At which biaxial strain in the (001) plane does the electronic permittivity of LiH (rock salt) reach 4.712, within 0.008? I answer this with PBEsol calculations in Quantum ESPRESSO. The settings I can compute are limited to -2, -1, 0, +1 and +2 %.

Run one, at 0 %: 4.696. That is too low, and one run does not show which way to go, so I try -2 %. It gives 4.774. The results at -2 % and 0 % bracket the target. I try -1 % in between and get 4.734. Outcome: no suitable setting. -1 % and 0 % are neighbouring settings whose results enclose 4.712, but each misses the tolerance. Best of the two is 0 % (4.696). By linear interpolation the target would be met at about -0.4 %.